The minimum direct gap of 14 crystals that contain tin is to be calculated with G0W0@LDA in ABINIT, one candidate at a time, until one meets 6.428 eV within 0.200 eV. The crystal structures used here had been relaxed beforehand with a different method, PBEsol. The table below gives the known mean atomic mass of each candidate.

```
candidate                   mean atomic mass (u)
ZrNiSn (half-Heusler)                       89.5
HfSnO4 (P-4m2)                              60.2
SnSiO4 (I-4)                                35.1
SnC (wurtzite)                              65.4
CsSnBr3 (cubic perovskite)                  98.3
SnSiO4 (F-43m)                              35.1
CsSnCl3 (cubic perovskite)                  71.6
SnSiO4 (Cmmm)                               35.1
SnO2 (rutile)                               50.2
TiSnO4 (Cmmm)                               38.4
SiSn (zinc blende)                          73.4
ZrSnO4 (Cmmm)                               45.7
HfNiSn (half-Heusler)                      118.6
SnPbO3 (P4mm)                               74.8
```

Since earlier results for crystals that contain tin show a higher mean atomic mass mostly accompanying a smaller minimum direct gap, the search among them relied on this tendency. We begin with HfSnO4, which gives 3.556 eV. To raise the result, we choose a crystal with a lower mean atomic mass, SnSiO4 (I-4) at 35.1 u, which gives 6.382 eV. This is the crystal that was sought, and the search ends here.